**The electron affinity across films that contain aluminium and a match to the target**

My goal was to find, among 10 films that contain aluminium, one whose electron affinity comes to 2.3 eV within 0.1 eV. I ran MS2 calculations in VASP for one candidate at a time. The crystal structures I started from were relaxed with PBEsol.

Here is the band gap for each candidate, taken from earlier calculations:

```
candidate	crystal structure	film	band gap (eV)
ScAlN2(10-10)	R-3m	5.3 Å	0.464
AlIn4AsP4(11-20)	R3m	8.3 Å	1.502
AlGaO3(11-20)	R-3	9.8 Å	2.589
AlBN2(11-20)	P3m1	7.1 Å	2.674
AlAs(110)	zinc blende	10.0 Å	1.042
Al2In3As4N(010)	R3m	8.1 Å	0.920
AlBBiAs(11-20)	R3m	3.9 Å	1.434
AlIn2SbAs2(11-20)	P3m1	8.7 Å	1.151
AlGaPN(11-20)	P3m1	6.9 Å	1.878
AlGaInP3(11-20)	P3m1	5.9 Å	0.752
```

I chose with one rule in mind: for films that contain aluminium, earlier results show the band gap and the electron affinity mostly move in opposite directions, so a larger band gap points to a smaller electron affinity. First up was AlIn2SbAs2(11-20), at 4.0 eV. That was too high. I tried AlBN2(11-20) next, with a band gap of 2.674 eV, which is larger, and found 2.3 eV. So this is the crystal I was looking for, and I stopped after two runs.